Target for this search: an effective hole mass of 0.992 mₑ, within 0.050 mₑ, among 14 crystals of space group I4/mmm. The candidates are calculated one by one with PBE in CP2K.

For each candidate, the minimum direct gap is available from earlier work and is summarised here.

```
candidate   minimum direct gap (eV)
YSc2GaN4                      0.545
Li2PdH4                       1.976
CdPb2F6                       4.036
NaAgSe                        1.875
Y2Sc2InN5                     0.318
Y2GaN3                        0.841
Sr3Hf2O7                      3.990
Sr3Ti2O7                      2.160
Sr3Zr2O7                      3.404
SrLi2Ta2O7                    2.751
SrLi2Nb2O7                    1.971
Sc2SeO2                       1.960
MgPb2SeS2                     1.214
Ba3Sc2S6                      1.159
```

Earlier results for crystals of space group I4/mmm show that those with a larger minimum direct gap mostly have a larger effective hole mass. This trend guides the choice of candidates here. Starting with Sr3Ti2O7, the result was 1.388 mₑ. Too high. Following the rule of thumb, MgPb2SeS2 was chosen next for its smaller minimum direct gap of 1.214 eV, and it gave 0.415 mₑ. A linear estimate from the last two results placed the target at a minimum direct gap of about 1.775 eV. The nearest candidate left was NaAgSe (1.875 eV), which gave 1.023 mₑ. The result matches the target of 0.992 mₑ, so this is the crystal that was looked for. The search took three runs.